I search for the biaxial strain in the (0001) plane that gives K2PtC2 (P-3m1) a band gap of 0.875 eV, within 0.006 eV. The runs use PBE in Quantum ESPRESSO. I can run the calculations at -2, -1, 0, +1 and +2 % and at no other settings.

Starting at 0 %, I get a value of 0.938 eV. The value is too high. With only one run I cannot tell the direction, so I try +2 % next and get 0.878 eV. So +2 % does it, with 0.878 eV, after two runs.